At what thickness of a film with (100) faces does AlAg8 (I4/mmm) have a mean nearest-neighbour distance of 2.7457 Å, within 0.0020 Å? PET-OMAD-S runs in UPET 0.3.1 are used to find out. The available settings are 4.3, 8.5, 12.8 and 17.1 Å, and nothing in between can be run.

At 12.8 Å, the first result is 2.7792 Å.

That is too high. One run cannot show which way to go, so a second one follows at 4.3 Å. It gives 2.7470 Å. That is within the tolerance of the target, so the search ends.